**A search for a set effective electron mass across crystals of space group P3m1 that contain oxygen**

We search 10 crystals of space group P3m1 that contain oxygen for an effective electron mass of 0.880 mₑ within 0.030 mₑ, running PBEsol in GPAW on one candidate after another.

The table below lists the band gap of each candidate from earlier calculations.

| candidate | band gap (eV) |
|---|---|
| La2LuYO6 | 4.0 |
| Zr2HfPb3O9 | 3.0 |
| MgZn4CdO6 | 0.3 |
| ScBiO3 | 1.3 |
| ZrHfSnPb3O9 | 2.9 |
| YAlO3 | 2.9 |
| LuScO3 | 3.6 |
| MgZnCd2O4 | 0.3 |
| MgCd3Sn4O8 | 0.4 |
| Si2GeSnO8 | 3.1 |

The choice draws on earlier results for crystals of space group P3m1 that contain oxygen: where the band gap is larger, the effective electron mass is mostly larger as well. Starting with YAlO3, we obtain 0.380 mₑ. To raise the value, we pick a crystal with a larger band gap, La2LuYO6 at 4.0 eV. It gives 1.014 mₑ. A linear estimate places the target at about 3.8 eV in band gap, so we run LuScO3, whose band gap of 3.6 eV is nearest. The result is 0.993 mₑ. To bring the value down, we pick a crystal with a smaller band gap, Si2GeSnO8 at 3.1 eV. It gives 0.578 mₑ. After four runs, the search stops with no hit. The rule that guides it points to a band gap from 3.1 eV to 3.6 eV, and the remaining candidates all lie outside that window. LuScO3 comes closest, with 0.993 mₑ.